## Worked example: choosing from films that contain sulfur by electron affinity

Worked exercise: from a list of 17 films that contain sulfur, identify one with an electron affinity of 3.88 eV, give or take 0.10 eV. The calculations use HSE06@PBE in GPAW 26.7.0 and are done one by one. All geometries were taken from earlier relaxations with r2SCAN. For each candidate the band gap has been calculated before, and the values are listed in the table.

```
candidate       crystal structure    film  band gap (eV)
PbSO3(010)                 P2_1/m   8.0 Å          3.650
CsLuS2(11-20)                R-3m   8.1 Å          3.437
Rb2S(111)            antifluorite   4.5 Å          2.466
Na4ZnCdS4(001)               I222   5.4 Å          3.193
BaSnS2(010)                P2_1/c  18.7 Å          2.524
NaBiS2(11-20)                R-3m   4.1 Å          3.101
GaInS3(11-20)                 R3c  12.7 Å          2.411
CdHgS2(11-20)                 R3m   6.2 Å          2.145
MgS2(11-20)                  R-3m   5.9 Å          2.105
BaNa2S2(11-20)              P-3m1   9.1 Å          3.363
KYS2(11-20)                  R-3m   8.1 Å          3.664
LaSO(110)                    Cmce   8.0 Å          3.018
InAgS2(110)                 I-42d   8.4 Å          2.252
Cd5Se2S3(010)                  Cm   6.3 Å          2.467
Cd2SeS(100)                Pmn2_1   4.2 Å          2.842
Cd2HgSeS2(010)                 Cm   8.3 Å          2.047
CdS(110)              zinc blende   6.2 Å          2.633
```

For films that contain sulfur, earlier results indicate that the electron affinity is mostly smaller where the band gap is larger. We let this steer the search.

1. Take CsLuS2(11-20) first. Its calculated electron affinity is 1.49 eV.
2. The target has not been reached, and so the next choice is GaInS3(11-20), with a smaller band gap (2.411 eV). This gives 4.89 eV.
3. The straight line through the last pair of results reaches the target at a band gap of about 2.716 eV. We therefore take CdS(110), whose band gap is 2.633 eV, and find 3.90 eV.

This is the crystal that meets the target of 3.88 eV, and we stop after three runs.